Calculations with WC in FLEUR MaX-R8.1 are made, one candidate after another, to find which of 10 crystals of space group Cmmm reaches a net spin moment per atom of 1.038 μB within 0.070 μB. These calculations start from structures that had been relaxed with PBEsol.

The table below gives, for each candidate, the density of states near the Fermi level obtained in earlier calculations.

```
candidate  DOS within 0.2 eV of the Fermi level (states/eV per atom)
Fe7Ni                                                           1.01
MnCo2Pt5                                                        1.03
Mn2AlB2                                                         0.52
Mn3Zn2Au                                                        0.86
TiTaO4                                                          0.58
NbVO4                                                           0.54
Fe3Co                                                           0.95
MnCo2Ni5                                                        1.18
Fe3Ni                                                           1.15
MnCo2Pd5                                                        0.94
```

Earlier results for crystals of space group Cmmm show that those with a higher density of states near the Fermi level mostly have a larger net spin moment per atom. This guides the choice of candidates. Starting with MnCo2Ni5, one obtains a net spin moment per atom of 1.125 μB. Since the value is too high, MnCo2Pt5 is calculated next, its density of states near the Fermi level (1.03 states/eV per atom) being lower. The result is 1.025 μB. Its value lies within the tolerance, and this crystal is accordingly the one that was sought. The search required two runs.